## Search over biaxial strain in the (001) plane for the target volume per atom of YIn3 (Cu3Au type)

At which biaxial strain in the (001) plane does the volume per atom of YIn3 (Cu3Au type) reach 24.57 Å³, within 0.03 Å³? We answer this with r2SCAN calculations in the unnamed plane-wave code. The available runs cover 0, +0.5, +1 and +1.5 % and no other settings.

A first run at +1.5 % returns 25.09 Å³. The current result is too high, and stretching a crystal usually gives it more volume. The next run therefore uses +1 % and yields 24.92 Å³. The last two runs, joined by a straight line, point to roughly -0.03 %. At 0 %, the nearest available setting, the result is 24.58 Å³. That is within the tolerance, which ends the search after three runs.